Which of 12 crystals of four elements comes to a minimum direct gap of 2.59 eV, give or take 0.10 eV? To find out, HSE06 calculations in VASP are run for one candidate at a time. The geometries are taken from an earlier relaxation carried out with r2SCAN. The following table lists the candidates with the mean atomic mass of each, taken as known.

```json
[
  {"candidate": "KAs4BrO6", "structure": "P6/mmm", "mean atomic mass (u)": 42.89},
  {"candidate": "AlHgAsSe", "structure": "R3m", "mean atomic mass (u)": 95.37},
  {"candidate": "SrZrAl2O6", "structure": "R32", "mean atomic mass (u)": 32.88},
  {"candidate": "Pd2TeSeS2", "structure": "Pc", "mean atomic mass (u)": 80.59},
  {"candidate": "Ca2SnPbO6", "structure": "P4/mmm", "mean atomic mass (u)": 50.21},
  {"candidate": "MgZn3SeS3", "structure": "R3m", "mean atomic mass (u)": 49.45},
  {"candidate": "Mg3ZnSi2O8", "structure": "R-3m", "mean atomic mass (u)": 23.03},
  {"candidate": "Ba3Hf2TiO9", "structure": "P4/mmm", "mean atomic mass (u)": 64.06},
  {"candidate": "Al2GaSbP2", "structure": "Imm2", "mean atomic mass (u)": 51.23},
  {"candidate": "YSc3In2N6", "structure": "Amm2", "mean atomic mass (u)": 44.79},
  {"candidate": "La2BeSb2Se", "structure": "P-6m2", "mean atomic mass (u)": 101.55},
  {"candidate": "InAu2BiO4", "structure": "P-3m1", "mean atomic mass (u)": 97.72}
]
```

Earlier results for crystals of four elements show that those with a higher mean atomic mass mostly have a smaller minimum direct gap, and this guides the choice of candidates.

First to be calculated is KAs4BrO6, which comes out at 4.54 eV. The value is too high, which points to a higher mean atomic mass. The next choice, Pd2TeSeS2 at 80.59 u, yields 1.66 eV. A linear estimate through the previous two points places the target at a mean atomic mass near 68.42 u. Of the untried candidates, Ba3Hf2TiO9 with 64.06 u lies closest and comes out at 3.36 eV. The search ends here without a match. Taken together, the results so far and the rule that guided the search place the mean atomic mass of the wanted crystal between 64.06 u and 80.59 u, yet none of the untried candidates falls in that range. The closest value found was that of Ba3Hf2TiO9, at 3.36 eV.